**Progress report: pressure and the lattice parameter c of Ni3Cu3Sn2 (R-3m)**

For Ni3Cu3Sn2 (R-3m), I want to know at which pressure the lattice parameter c equals 20.58 Å to within 0.06 Å. I run GPAW 26.7.0 with PBE at a series of settings to find out. I can only run calculations at the following settings: 0, 4, 8 and 16 GPa.

At 0 GPa I get 21.08 Å. The value so far was too high. Since pressure usually shortens the lattice parameters, I moved to 8 GPa, on the side this points to, and obtained 20.70 Å. The result is still short of the target, so I went further, to 16 GPa. The result there is 20.41 Å. The results for 8 GPa and 16 GPa, two neighbouring settings, bracket the target of 20.58 Å, but both are outside the tolerance, so the search ends without a match. My closest result is 20.70 Å, for 8 GPa. A straight line between the two results meets the target at about 11.3 GPa.

For reference, here are the runs from this report in the order in which I carried them out.

```
pressure (GPa)	c (Å)
0	21.08
8	20.70
16	20.41
```